We look for a crystal with a band gap of 2.94 eV, within 0.10 eV. There are 12 crystals of space group P2/c to choose from. Each candidate is calculated on its own, with r2SCAN+D3(BJ) in VASP.

Earlier calculations give the volume per atom of each candidate. The table lists them.

| candidate | volume per atom (Å³) |
|---|---|
| Cd2SO4 | 16.108 |
| ZrCl4 | 27.274 |
| Hg2TeO4 | 18.745 |
| TiCl4 | 24.481 |
| HfBr4 | 32.066 |
| Hg2SO4 | 16.605 |
| ZrBr4 | 32.567 |
| Zn2SO4 | 13.647 |
| ZrHfSe4 | 25.305 |
| Mg2SO4 | 14.922 |
| SnCl4 | 26.562 |
| HfCl4 | 26.834 |

Which candidate comes next? For crystals of space group P2/c, earlier results help. A larger volume per atom there mostly means a larger band gap.

First we calculate HfBr4. Its band gap is 3.51 eV. This is too high. So we pick a crystal with a smaller volume per atom: ZrCl4, with 27.274 Å³. It gives 3.97 eV. The rule of thumb fails for ZrCl4. Its result moved away from the target. So the volume per atom alone does not decide it. We go on. The next candidate, TiCl4, has a smaller volume per atom, namely 24.481 Å³, since the last result was too high. Its value is 2.71 eV. A straight line through the last two results puts the target at a volume per atom of about 24.991 Å³. Of the crystals left, ZrHfSe4 comes nearest, with 25.305 Å³. It gives 0.69 eV. ZrHfSe4 gives a result further from the target. This contradicts the rule of thumb. Other things besides the volume per atom matter. We keep searching. Since the value is too low, I move to HfCl4, whose volume per atom is larger at 26.834 Å³. The result is 4.38 eV. A straight line through the last two results reaches the target at a volume per atom of about 26.237 Å³. The nearest remaining candidate is SnCl4, with 26.562 Å³. We get 2.92 eV. This is the crystal we were looking for.